The task is to find the biaxial strain in the (010) plane giving TiNbVMoSi4 (Pmm2) a mean nearest-neighbour distance of 2.539 Å, to within 0.001 Å. Runs are done with LDA in SIESTA 5.4.2. At present, runs can be done only at -2.4, -1.2, 0, +1.2 and +2.4 %.

We start at 0 % and obtain 2.542 Å. The value is too high, but a single run cannot tell which way to move. At +1.2 % we get 2.539 Å. The result meets the target of 2.539 Å within tolerance, and the search is complete.